# Search over pressure for a target shortest interatomic distance in CdS (zinc blende)

This entry records the search for the pressure at which the shortest interatomic distance of CdS (zinc blende) reaches 2.43 Å, within 0.01 Å. Each run is a PBEsol calculation performed in the unnamed plane-wave code. Calculations are available only at the following settings: -2, -1, 0, 0.9, 2.1, 4.5, 9, 15, 22.5 and 30 GPa.

A first calculation at 22.5 GPa returns 2.34 Å. So far the result is too low. It is known that pressure usually brings the atoms closer together. The search therefore moves to 4.5 GPa, which yields 2.47 Å. A linear estimate based on the last two results places the target near 10.04 GPa. The closest setting that can be used is 9 GPa, and it yields 2.43 Å. With this result inside the tolerance, the search is complete after three runs.